At which thickness of a film with (100) faces does the work function of ZrVNi4 (C2/m) reach 4.95 eV, within 0.01 eV? This question is answered by calculations with PBEsol in Quantum ESPRESSO. Runs are available at 3.9, 7.8, 11.7 and 15.5 Å and at no other settings.

We begin at 11.7 Å and obtain 4.83 eV.
This is too low. Since a single run does not show in which direction to proceed, a second run is made at 3.9 Å. It gives 4.95 eV.
This agrees with the target of 4.95 eV within the tolerance, which concludes the search after two runs.